Finding the thickness of a film with (10-10) faces that gives Ta2NbN3 (P-62m) its desired density of states near the Fermi level

The aim here is to find the thickness of a film with (10-10) faces at which Ta2NbN3 (P-62m) attains a density of states near the Fermi level of 0.317 states/eV per atom, to within 0.030 states/eV per atom. The answer comes from calculations with PBE, run in GPAW. Within this study, a crystal can be computed at 4.4, 8.9, 13.3 and 17.7 Å only.

Starting at 13.3 Å gives a value of 0.383 states/eV per atom. The result is too high. To learn which way the value moves, a second calculation is made at 8.9 Å, which returns 0.524 states/eV per atom. The step took the value further from the target, so 17.7 Å, on the opposite side, is tried next. It returns 0.302 states/eV per atom. This meets the target within the tolerance, and three runs were needed in all.